I wanted to find the pressure at which WMoO6 (P4/mmm) has a volume per atom of 13.06 Å³, give or take 0.03 Å³, and used PBEsol in CP2K 2026.2 to get there. My runs are limited to 0, 4, 8 and 12 GPa, with nothing in between.

I started at 8 GPa and got 13.25 Å³. The result so far is too high, and pressure lowers the volume per atom. That points to 12 GPa, and the run there gave 13.06 Å³. This is close enough to 13.06 Å³, so no further runs were needed.